**Volume per atom of Ge2N2O (Cmc2_1) as a function of strain along [001] under uniaxial stress**

At which strain along [001] under uniaxial stress does Ge2N2O (Cmc2_1) attain a volume per atom of 13.862 Å³, to within 0.008 Å³? This was determined from PBEsol calculations performed with GPAW. Calculations are available only at the following settings: -1.5, -1, -0.5 and 0 %.

The first setting, 0 %, gives a value of 13.969 Å³. It is known that stretching a crystal usually gives it more volume. As the value so far was too high, the search moved to −0.5 %, where the result was 13.913 Å³. A straight line through the last two runs reaches the target at about −0.96 %. The nearest available setting, −1 %, gives 13.857 Å³. The tolerance is thus satisfied, and the search terminates after three runs.